Using SevenNet with SevenNet-l3i5+D3(BJ), we calculate the bulk modulus of 10 crystals that contain silicon one by one until one comes to 260.5 GPa, within 8.0 GPa. For each candidate, the volume per atom is known from earlier calculations and is shown below.

```
candidate          volume per atom (Å³)
Mg4Si3GeN8 (P1)                   10.89
Cd4SiSnO8 (P2/m)                  12.06
HfSiO4 (P2)                       15.26
TiSiO4 (F-43m)                    20.84
HfZn4SiO8 (I-4)                   12.65
Si3SnO8 (Pmm2)                     8.99
Si2SnO6 (C2)                      13.91
Si3Sn3N8 (Imm2)                   10.88
Hf2SiSnO8 (I-4m2)                 12.02
Si5PbN8 (R-3m)                     9.44
```

Among crystals that contain silicon, a larger volume per atom has mostly gone with a lower bulk modulus in earlier results, and the search uses this as a guide.

The calculation for Mg4Si3GeN8, the first candidate, yields a bulk modulus of 171.7 GPa.

To raise the value, the next candidate has a smaller volume per atom. This is Si3SnO8 at 8.99 Å³, giving 261.5 GPa.

With this, the crystal that was looked for is found.